The search covers 12 films with (010) faces that contain tungsten. The target is a surface energy of 2.94 J/m² with a tolerance of 0.08 J/m², and each candidate is calculated singly with PBE in CP2K. The table below lists the mean nearest-neighbour distance for each candidate. These values come from earlier calculations.

\begin{tabular}{lrrr}
\hline
candidate & crystal structure & film & mean nearest-neighbour distance (Å) \\
\hline
W6C5(010) & C2/m & 9.1 Å & 2.1101 \\
NiPtW(010) & Imm2 & 9.4 Å & 2.6132 \\
WMoSi2Ge2(010) & Amm2 & 4.6 Å & 2.5456 \\
WMoO4(010) & Cmmm & 14.0 Å & 1.9583 \\
NbWO4(010) & Cmmm & 10.6 Å & 1.9643 \\
Sr2ZnWO6(010) & P2\_1/c & 11.2 Å & 2.0071 \\
WP2(010) & Cmc2\_1 & 22.3 Å & 2.2857 \\
NbW2(010) & Fmmm & 4.5 Å & 2.6336 \\
WMo2(010) & Fmmm & 4.5 Å & 2.5782 \\
CoWP(010) & Pnma & 7.5 Å & 2.2935 \\
WMo(010) & Cmmm & 6.7 Å & 2.6874 \\
NbWSi4(010) & P2\_1/m & 6.9 Å & 2.5793 \\
\hline
\end{tabular}

Among films with (010) faces that contain tungsten, the mean nearest-neighbour distance and the surface energy mostly rise together, according to earlier results. The search uses this relation. The first candidate is NbWSi4(010). Its surface energy comes out as 2.17 J/m². Since the result is too low, a candidate with a larger mean nearest-neighbour distance is chosen. WMo(010) has a mean nearest-neighbour distance of 2.6874 Å and gives 3.12 J/m². A linear estimate from the last two results places the target near a mean nearest-neighbour distance of 2.6669 Å. The closest remaining candidate is NbW2(010), at 2.6336 Å. Its result is 2.91 J/m². This crystal is therefore the one sought, and the search ends.